**Step by step: screening crystals that contain lead for their maximum zone-centre phonon frequency without LO shift**

The task is to pick, from 15 crystals that contain lead, the one whose maximum zone-centre phonon frequency without LO shift is 830 cm⁻¹ within 30 cm⁻¹. We work through the candidates one by one, using r2SCAN in the unnamed plane-wave code.

From earlier calculations, we already know the mean nearest-neighbour distance of each candidate. They are listed here.

```
candidate        structure  mean nearest-neighbour distance (Å)
NiPbC         half-Heusler                               2.4708
BaPb3O4               I4mm                               2.3389
ZrTiPb2O6             Pmm2                               2.0319
SiGePb                C2/m                               2.5018
LaScPb              I4/mmm                               3.2117
CrPb2O5               C2/m                               1.8901
Al7Pb               P4/mmm                               2.8490
SiPb2O4             I4/mmm                               2.0245
GePb4C3              P-4m2                               2.3785
SrHf2PbO6             P4mm                               2.1611
TaFePb2O6             I4/m                               2.1260
Cs2Pb2Br3Cl3         P-4m2                               3.1202
LiPbAs            P4_2/mmc                               2.6308
SnPb                 I-4m2                               3.1447
Sn5PbSe6              C2/m                               2.9902
```

Earlier results tell us something helpful about crystals that contain lead: those with a larger mean nearest-neighbour distance mostly have a lower maximum zone-centre phonon frequency without LO shift. We let this guide the search.

1. First up is LiPbAs, for which we obtain 530 cm⁻¹.
2. Since the value falls short, we look for a smaller mean nearest-neighbour distance. TaFePb2O6 has 2.1260 Å, and its result is 810 cm⁻¹.

This lies within the tolerance, so the search ends with this crystal.